Target mean nearest-neighbour distance for TaNbP2 (Imm2) and the biaxial strain in the (010) plane that yields it

For TaNbP2 (Imm2), the biaxial strain in the (010) plane is changed until the mean nearest-neighbour distance comes to 2.512 Å, within 0.002 Å. Method: SevenNet-0. Program: SevenNet 0.13.0. Runs are available only at -2.4, -1.2, 0, +1.2 and +2.4 %.

The first run is at 0 %. It gives 2.528 Å.
So far the value is too high. The search moves to -1.2 % because stretching a crystal usually moves its atoms apart. Result: 2.518 Å.
By a straight line through the last two results, the target lies near -1.9 %. So the next run is at -2.4 %. It gives 2.509 Å.
No available setting hits 2.512 Å. Between -2.4 % and -1.2 % the result crosses the target, but both ends fall outside the tolerance. Nearest: -2.4 %, 2.509 Å. Straight-line estimate: about -2.0 %.

Each run from the text above is listed here in the order it was done.

| strain (%) | mean nearest-neighbour distance (Å) |
|---|---|
| 0 | 2.528 |
| -1.2 | 2.518 |
| -2.4 | 2.509 |